The following question is considered: which of 13 tin-doped crystals has a substitution energy of 6.7 eV, within 0.2 eV? The substitution energy is obtained with PBEsol in the unnamed code, one candidate after another.

Values of the distance to the site's neighbours are available from earlier calculations for all candidates and are summarised in the following table.

| candidate | crystal structure | defect | mean distance to neighbours (Å) |
|---|---|---|---|
| InTe | rock salt | Sn-doped, cell of 32 atoms | 3.1001 |
| Al7Cu | P2/m | Sn-doped, cell of 32 atoms | 2.9271 |
| Ti2NbN3 | I4/mmm | Sn-doped, cell of 30 atoms | 2.1325 |
| Al2Ga4As5N | Pm | Sn-doped, cell of 24 atoms | 2.5659 |
| La2MgZn3Al4 | P-4m2 | Sn-doped, cell of 30 atoms | 2.6989 |
| GeO2 | P4_12_12 | Sn-doped, cell of 24 atoms | 1.9474 |
| AlPt2 | Pnma | Sn-doped, cell of 24 atoms | 2.7457 |
| Pb2Bi2Te5 | Cm | Sn-doped, cell of 36 atoms | 3.1089 |
| GaIn2Sb3 | P3m1 | Sn-doped, cell of 24 atoms | 2.8825 |
| Ga2InSb2As | P3m1 | Sn-doped, cell of 24 atoms | 2.7054 |
| Sc2O3 | C2/m | Sn-doped, cell of 30 atoms | 2.1185 |
| Ti3In | P6_3/mmc | Sn-doped, cell of 24 atoms | 2.9097 |
| Ti2O3 | R-3c | Sn-doped, cell of 40 atoms | 2.2936 |

Among tin-doped crystals, earlier results indicate that the substitution energy is mostly lower where the distance to the site's neighbours is larger. The candidates are selected with this in mind.

1. A value of 0.5 eV results for Sn-doped GaIn2Sb3, the first candidate.
2. This result is too low, so a crystal with a smaller distance to the site's neighbours is taken next: Sn-doped Sc2O3, with a distance to the site's neighbours of 2.1185 Å. It gives 6.7 eV.

This crystal is therefore the one that was sought, and the search ends.